Which of the crystals that contain tungsten has the wanted volume per atom

The task is to find, among 16 crystals that contain tungsten, a crystal with a volume per atom of 21.579 Å³, within 0.300 Å³. We calculate the volume per atom for one candidate after another, with rev-vdW-DF2 in VASP 6.6.1.

We already know the mean atomic mass of each crystal, and the table gives these values.

```
candidate	structure	mean atomic mass (u)
WSe2	R3m	113.93
VWS4	Cm	60.50
ReWMo2S8	Pmm2	68.20
WSnSe2S2	P2/m	87.44
WTeSe	P3m1	130.14
WMoS4	Cc	68.01
WMo3Se8	Pm	91.95
WMo3Te6S2	Pm	108.45
NbWSe3S	P3m1	90.95
W3MoS8	Pmm2	75.33
ZrWSe2S2	P3m1	82.85
WS2	Pa-3	82.65
WTeS	P-3m1	114.50
HfWSe3S	P3m1	105.22
Re3WTe6Se2	P3m1	138.83
WAs2	I4/mmm	111.23
```

Earlier results for crystals that contain tungsten show that those with a higher mean atomic mass mostly have a larger volume per atom. We use this to guide the choice of candidates.

The first candidate is WTeSe, and its volume per atom comes out as 22.991 Å³. This is too high, so we turn to a crystal with a lower mean atomic mass: WTeS, whose mean atomic mass is 114.50 u. It gives 21.459 Å³. With this, the target of 21.579 Å³ is met, and the search among the crystals ends.